Finding a crystal with a set band gap among crystals of space group Cm that contain antimony

Which of these 13 crystals of space group Cm that contain antimony has a band gap of 0.407 eV, to within 0.040 eV? We work through them one at a time with PBE in GPAW. Before these calculations, all structures had been relaxed with PBEsol. We have the mean atomic mass for all candidates in hand. Here it is.

| candidate | mean atomic mass (u) |
|---|---|
| Ba3Pd6SbAs2P3 | 94.34 |
| Bi2Sb2Te3S3 | 114.05 |
| In4SbAsP2 | 89.74 |
| Al5Sb2As2P | 55.92 |
| Sb2As2Te3S3 | 87.23 |
| AlGa3Sb2N2 | 63.46 |
| ScGe2SbTe5 | 105.55 |
| Al4SbAsP2 | 45.82 |
| Al3Ga2InSb6 | 88.81 |
| Bi3SbTe4Se2 | 141.70 |
| Ga4SbAsP2 | 67.19 |
| Al3Ga2Sb2As3 | 68.87 |
| Al5In3Sb2As2P4 | 62.29 |

Earlier results tell us that for crystals of space group Cm that contain antimony, the band gap is mostly smaller when the mean atomic mass is higher. That guides the choice here. We start with Al3Ga2Sb2As3, which gives 0.913 eV. Above target, so we go to ScGe2SbTe5, whose mean atomic mass is higher at 105.55 u. Result: 0.286 eV. A linear estimate from the last two results points to a mean atomic mass of about 98.47 u. The closest remaining candidate is Ba3Pd6SbAs2P3, at 94.34 u. It gives 0.000 eV. This goes against our rule of thumb: Ba3Pd6SbAs2P3 took us away from the target. So the mean atomic mass is only a rough guide, and the search goes on. To bring the value up we choose a lower mean atomic mass: Sb2As2Te3S3 has 87.23 u and gives 0.452 eV. From the two latest results, a straight line gives a mean atomic mass of roughly 87.94 u. Among those left, Al3Ga2InSb6 is nearest with 88.81 u, and its result is 0.426 eV. That meets the target of 0.407 eV within the tolerance, and the search stops here.